Calculations with PET-OMat-S in UPET are used to identify which of 14 gallium-doped crystals has a substitution energy of 0.8 eV, to within 0.1 eV. They are done one candidate at a time.

The change in volume per atom of each candidate is known from earlier calculations and is listed in the following table.

| candidate | crystal structure | defect | change in volume (%) |
|---|---|---|---|
| Si5Ge | Imm2 | Ga-doped, cell of 30 atoms | 0.748 |
| AlInO3 | R3c | Ga-doped, cell of 40 atoms | 1.196 |
| AlMo3 | Pm-3n | Ga-doped, cell of 32 atoms | -0.004 |
| Si5GeN8 | Pm | Ga-doped, cell of 28 atoms | 2.407 |
| GeSn6C5 | P3m1 | Ga-doped, cell of 36 atoms | -1.544 |
| Al2O3 | R-3c | Ga-doped, cell of 40 atoms | 0.941 |
| AlNi | CsCl type | Ga-doped, cell of 32 atoms | 0.119 |
| Zn6TeS5 | Cm | Ga-doped, cell of 24 atoms | 1.538 |
| Mg2ZnO3 | Immm | Ga-doped, cell of 30 atoms | 2.023 |
| Si3GeSnC3 | P3m1 | Ga-doped, cell of 32 atoms | -0.350 |
| Mg4TeO7 | F-43m | Ga-doped, cell of 24 atoms | 2.083 |
| PdIrGe | P4/nmm | Ga-doped, cell of 24 atoms | -0.216 |
| ZnAlPS | R3m | Ga-doped, cell of 64 atoms | 0.041 |
| Si3Ge3Sn2 | Cm | Ga-doped, cell of 32 atoms | 0.465 |

For gallium-doped crystals, earlier results indicate that a larger change in volume per atom mostly goes with a higher substitution energy, and the choice of candidates is guided by this. The first candidate is Ga-doped Mg2ZnO3, and its substitution energy comes out as 1.3 eV. This is too high, so a crystal with a smaller change in volume per atom is chosen next: Ga-doped Zn6TeS5, with a change in volume per atom of 1.538 %. It gives 1.2 eV. From the last two results, a linear estimate places the target near a change in volume per atom of -0.402 %. Ga-doped Si3GeSnC3, with -0.350 %, is the nearest candidate left and gives -0.2 eV. The last two results indicate, by a linear estimate, a change in volume per atom of roughly 0.999 %. Among those left, Ga-doped Al2O3 with 0.941 % is nearest, and its result is 3.2 eV. A linear estimate from the last two results suggests a change in volume per atom of about 0.030 %. The closest remaining candidate is Ga-doped ZnAlPS, at 0.041 %, which yields 0.7 eV. This agrees with the target of 0.8 eV within the tolerance, which identifies the crystal sought after five runs.